Target: a pressure of −12.3 GPa for GaN (zinc blende), within 0.6 GPa. Calculations with r2SCAN in the unnamed code search over isotropic strain. Only the settings +0.5, +1, +1.5, +2, +2.5 and +3 % are available for runs.

Starting at +3 % gives −14.4 GPa. It is known that compressing the lattice raises the pressure. With the current value too low, the next setting is +1.5 %, giving −8.0 GPa.

On a straight line through the last two points, the target lies at about +2.51 %. A run at the nearest setting, +2.5 %, gives −12.4 GPa. The result lies within tolerance, and the search is complete after three runs.